## Hunting for a particular minimum direct gap among crystals of space group Cm

The task is to find, among 10 crystals of space group Cm, one with a minimum direct gap of 1.9 eV, give or take 0.1 eV. Candidates are calculated one by one with WC in SIESTA 5.4.2. The formation energy of every candidate is known from earlier calculations and is listed here.

\begin{tabular}{lr}
\hline
candidate & formation energy (eV/atom) \\
\hline
BaSrTi2O6 & -3.480 \\
Zn3CdO4 & -1.408 \\
GaCd2CuS4 & -0.560 \\
Cd5SeS4 & -0.635 \\
Y2SiGeO7 & -2.946 \\
Zn3CdSe4 & -0.581 \\
Zr2HfGeO8 & -3.040 \\
In2SiGeO7 & -2.047 \\
Zn3CdS4 & -0.763 \\
Sc5InN6 & -1.858 \\
\hline
\end{tabular}

Previous results for crystals of space group Cm suggest a useful rule: where the formation energy is higher, the minimum direct gap is mostly smaller. The search makes use of this. The search opens with Zr2HfGeO8, and the result is 3.6 eV. Since the value is above the target, a crystal with a higher formation energy comes next. Sc5InN6, whose formation energy is −1.858 eV/atom, yields 1.8 eV. This is the crystal being sought, so the search ends here.